This section identifies which of 14 crystals that contain vanadium reaches a formation energy of -0.9657 eV/atom to within 0.0400 eV/atom. Each candidate is calculated in turn with PET-MAD-S 1.6 in UPET. Earlier calculations provide the mean nearest-neighbour distance of each candidate, listed as follows.

\begin{tabular}{lrr}
\hline
candidate & structure & mean nearest-neighbour distance (Å) \\
\hline
Ti2VCN2 & Imm2 & 2.09 \\
V6Bi3Sb & R3m & 2.68 \\
HfTaV4 & R-3m & 2.66 \\
Ti2TaVSi8 & C222 & 2.50 \\
Ti3VSi4 & Pmmm & 2.57 \\
TaV3C4 & Pm-3m & 2.13 \\
ZrVSi2 & Immm & 2.57 \\
Ta2Nb5VN8 & P3m1 & 1.96 \\
Ta3V3GaGe & R3 & 2.54 \\
TiV & R-3m & 2.79 \\
VW2N3 & R32 & 2.14 \\
Nb2V2CN3 & P3m1 & 2.12 \\
HfVSi2 & P2\_1/m & 2.48 \\
V3W2MoSi3 & I4mm & 2.61 \\
\hline
\end{tabular}

For crystals that contain vanadium, earlier results indicate that the formation energy is mostly higher where the mean nearest-neighbour distance is larger. This trend guides the search.

VW2N3 is calculated first and gives a formation energy of -0.6442 eV/atom.

This is above the target, so a crystal with a smaller mean nearest-neighbour distance is next: Ta2Nb5VN8, with 1.96 Å. It gives -0.9487 eV/atom.

It is the crystal that was looked for, and the search ends here.